**Finding a target Young's modulus among crystals of space group C2/m that contain oxygen**

Our goal is a Young's modulus of 88.32 GPa, within 6.00 GPa, among 12 crystals of space group C2/m that contain oxygen. We run PBE in the unnamed code on one candidate at a time. Here are the formation energies of the candidates, all from earlier calculations.

| candidate | formation energy (eV/atom) |
|---|---|
| Na3LiH8Cl4O4 | -1.35 |
| NaLi3H8Cl4O4 | -1.36 |
| KZr2BiO6 | -2.50 |
| Cd2Sb2O7 | -1.18 |
| ZrHfO4 | -3.44 |
| ZrZnO3 | -2.56 |
| MgSiO3 | -2.75 |
| Cd2Bi2O7 | -0.80 |
| Cd2P2O7 | -1.89 |
| Y2Si2O7 | -3.23 |
| HfW3O8 | -2.13 |
| Cd2As2O7 | -1.22 |

Among crystals of space group C2/m that contain oxygen, a higher formation energy mostly goes with a lower Young's modulus, according to earlier results. That helps us decide which candidate to try.

Our first candidate, Cd2Bi2O7, gives a Young's modulus of 47.55 GPa.

That is too low, so we move to a crystal with a lower formation energy: Cd2As2O7, at -1.22 eV/atom. It gives 82.41 GPa.

With this result, the crystal we were after has been found.